Suppose we need ScBO3 (R-3c) with a density of 3.531 g/cm³, within 0.005 g/cm³. Which pressure achieves this? Calculations with PET-MAD-S 1.6 in UPET will tell. Calculations are available only at the following settings: 0, 1.5, 3 and 4.5 GPa.

To start, we try 0 GPa, which gives 3.439 g/cm³. The value so far is too low. Because pressure raises the density, the next setting should lie on the side this indicates, so we try 3 GPa. It gives 3.501 g/cm³. Fitting a straight line to the last two results puts the target at roughly 4.5 GPa. Running at 4.5 GPa, the nearest setting, gives 3.531 g/cm³. With this result inside the tolerance, the search ends after three runs.